The search concerns 13 point defects in crystals that contain nitrogen, and the goal is a defect formation energy of 4.842 eV, within 0.400 eV. With PET-OMat-S in UPET, the candidates are calculated one at a time. Earlier calculations give the outward shift of the neighbours of each candidate, as listed in the following table.

| candidate | crystal structure | defect | mean outward shift of neighbours (Å) |
|---|---|---|---|
| Nb2CN | Pmm2 | Nb vacancy (next to 2 C and 4 N), cell of 31 atoms | 0.2 |
| AlGaAsN | P3m1 | Al vacancy, cell of 35 atoms | 0.5 |
| YAl6GaIn4N12 | P1 | N vacancy (site 8 of 12), cell of 23 atoms | 0.1 |
| Mg6Zn2BN | P4/mmm | Zn vacancy, cell of 39 atoms | 0.1 |
| AlGaPN | P3m1 | N-on-Ga antisite, cell of 36 atoms | 0.3 |
| Zr4CN3 | C2/m | C-on-N antisite (site 2 of 2), cell of 32 atoms | 0.0 |
| Al2Ga3InN6 | P3m1 | In-on-Ga antisite (site 1 of 3), cell of 36 atoms | 0.2 |
| TiCrN2 | P4/mmm | N vacancy (next to 2 Cr and 4 Ti), cell of 31 atoms | 0.1 |
| ZrHfTiN3 | P2/m | Hf-on-Zr antisite, cell of 24 atoms | 0.0 |
| Al5InN6 | R3 | Al vacancy (site 1 of 3), cell of 23 atoms | 0.3 |
| Al2Ga4PN5 | P3m1 | Ga vacancy (site 3 of 4), cell of 35 atoms | −0.3 |
| YAl2InN4 | P3m1 | Y vacancy, +3% biaxial strain in the (0001) plane, cell of 31 atoms | 0.3 |
| Ti2CN | R-3m | Ti vacancy (next to 3 C and 3 N), cell of 31 atoms | 0.1 |

Among point defects in crystals that contain nitrogen, a larger outward shift of the neighbours has mostly gone together with a higher defect formation energy in earlier results, and the search makes use of this.

We begin with the Zn vacancy in Mg6Zn2BN, which gives 0.471 eV. Being too low, the value points to a larger outward shift of the neighbours. Accordingly, the N-on-Ga antisite in AlGaPN (0.3 Å) is calculated next, giving 4.970 eV. Since this falls within the tolerance, the search is complete and this crystal is the answer.